The question considered here is at which biaxial strain in the (001) plane the mean nearest-neighbour distance of Sr2ZrTiO6 (P4/mcc) reaches 2.120 Å, to within 0.001 Å. It is answered by calculations with PBEsol in Quantum ESPRESSO 7.5. It should be understood that results can be obtained solely at 0, +1, +2 and +3 %.

The first run, at 0 %, gives 2.104 Å. The next run uses +2 % and gives 2.121 Å. This setting was chosen because the value so far was too low, and stretching a crystal usually moves its atoms apart.

The result is thus close enough to the target, and the search is complete after two runs. Interpolated between the runs, the exact target of 2.120 Å lies at approximately +1.88 %.